Goal for PdPt2IrSi4 (Pm): find the biaxial strain in the (001) plane that gives a mean nearest-neighbour distance of 2.4210 Å, to within 0.0006 Å. Runs are done in VASP 6.6.1 at the PBE level. Runs can be done only at -1, 0, +1 and +2 %.

Run 1, at 0 %, yields 2.4265 Å.
Stretching a crystal usually moves its atoms apart. With the value too high, that points to −1 % as the next setting. Result: 2.4214 Å.
This meets the target of 2.4210 Å. Search ends.